Among 9 crystals of three elements, we look for a minimum direct gap of 0.504 eV, within 0.100 eV. Calculations with r2SCAN in VASP handle one candidate at a time.

For each candidate, the mean nearest-neighbour distance comes from earlier calculations. They are listed below.

| candidate | structure | mean nearest-neighbour distance (Å) |
|---|---|---|
| ZnTeO4 | P2/c | 1.92 |
| CuAgI2 | I4/mcm | 2.96 |
| HfGe3O8 | C2/m | 1.91 |
| Mg2SnO4 | I-42d | 1.96 |
| CsRbH2 | P4/mmm | 3.11 |
| NaBiO3 | C2/m | 2.17 |
| GaCuSe2 | P6_3/mmc | 2.33 |
| AlGa3O6 | R3 | 1.90 |
| Zr3HfO8 | P-4m2 | 2.07 |

Among crystals of three elements, a larger mean nearest-neighbour distance usually goes with a smaller minimum direct gap. The search uses this as a guide.

We start with AlGa3O6. The calculation gives 4.321 eV. That is too high, so the next candidate should have a larger mean nearest-neighbour distance. The choice is CuAgI2, whose mean nearest-neighbour distance is 2.96 Å. It gives 0.580 eV. With 0.580 eV, CuAgI2 is the crystal we were looking for. It took two runs to find it.